To find which of 9 crystals with the Heusler structure has a Fermi velocity of 7.0 ×10⁵ m/s within 0.3 ×10⁵ m/s, candidates are calculated one at a time with PBE in GPAW.

Earlier calculations give the volume per atom of each candidate, as listed below.

| candidate | volume per atom (Å³) |
|---|---|
| LiMg2Ga | 18.7 |
| MnRh2Si | 13.5 |
| Cd2AgRh | 17.8 |
| In2NiSn | 21.9 |
| MnCo2Ge | 11.8 |
| Al2NiW | 14.0 |
| Al2CoAu | 14.1 |
| CuAg2Sn | 18.1 |
| LiMg2Zn | 18.2 |

For crystals with the Heusler structure, earlier results suggest that the Fermi velocity is mostly higher where the volume per atom is larger. The choice of candidates follows this trend.

First, Al2CoAu is calculated. Its Fermi velocity is 4.9 ×10⁵ m/s. The value falls short of the target. Next is Cd2AgRh, which has a larger volume per atom (17.8 Å³), and it gives 7.0 ×10⁵ m/s. This crystal is the one that was looked for, so the search ends after two runs.